Finding a crystal with a set effective hole mass among crystals that contain magnesium

There are 10 candidates, all crystals that contain magnesium. The goal is an effective hole mass of 1.217 mₑ, with a tolerance of 0.040 mₑ. Calculations use PBEsol in VASP, one crystal at a time. The table lists the band gap for each candidate. The values come from earlier calculations.

| candidate | structure | band gap (eV) |
|---|---|---|
| SrMg2Bi2 | P-3m1 | 0.5 |
| Mg3Zn5Cd2Te10 | Pm | 1.1 |
| MgCd3S4 | R3m | 1.3 |
| MgSc4ZnSe8 | F-43m | 0.4 |
| Mg6CdO7 | I4/mmm | 1.4 |
| MgZnSnSe4 | Ama2 | 1.1 |
| Mg4ZnCdO6 | P1 | 1.9 |
| CsMgBr3 | R-3m | 3.7 |
| Cs3Mg3Br5Cl4 | P-1 | 4.1 |
| Cs3Mg3Br7Cl2 | C2/m | 3.9 |

Earlier results cover crystals that contain magnesium. In these, the effective hole mass is mostly larger where the band gap is larger. The search uses this as a guide.

The search starts with Mg3Zn5Cd2Te10. The result is 0.278 mₑ. The result is too low. Next is Cs3Mg3Br5Cl4, with a larger band gap (4.1 eV). It gives 1.214 mₑ. This crystal fits the requirement. No further candidates are needed.